## Biaxial strain in the (0001) plane required for a target density in GaCu6Bi (P-6m2)

Calculations with PBE in VASP determine the biaxial strain in the (0001) plane at which GaCu6Bi (P-6m2) has a density of 9.266 g/cm³, to within 0.008 g/cm³. The available settings are limited to -1, -0.5, 0, +0.5 and +1 %.

Starting at −1 %, the calculation gives 9.419 g/cm³. The last result was too high. Given that stretching a crystal usually lowers its density, 0 % is chosen next. It yields 9.349 g/cm³. A straight line through the last two runs reaches the target at about +1.19 %. The nearest available setting, +1 %, gives 9.261 g/cm³. The result lies within tolerance. Total: three runs.